## Which of the crystals that contain zirconium has the wanted Debye temperature

This exercise looks for a Debye temperature of 592 K, within 10 K, among 10 crystals that contain zirconium. Candidates are run one after the other with PET-OMat-S in UPET 0.3.1.

The following table gives the volume per atom of the candidates, taken from earlier calculations.

```
candidate           volume per atom (Å³)
Zr2V3Zn (R-3m)                    16.656
ZrNb5CN5 (P3m1)                   11.198
ZrTi2CN2 (I4mm)                   10.791
Zr2TaGe6 (C222)                   17.688
ZrHfSi3Ge (Cm)                    17.032
ZrMoSi (Fmmm)                     16.550
Zr3TiSi4Ge4 (C222)                17.020
Zr2AsN (P4/mmm)                   16.613
Zr4NbN5 (Immm)                    11.898
Zr2HfTiN4 (P2/m)                  11.445
```

Among crystals that contain zirconium, a larger volume per atom has mostly gone with a lower Debye temperature in earlier results. The search uses this to choose candidates.

Starting with Zr2TaGe6, we get 394 K.

This is too low, so the next candidate has a smaller volume per atom: Zr4NbN5, with 11.898 Å³. It gives 586 K.

This crystal meets the target of 592 K, and the search stops here.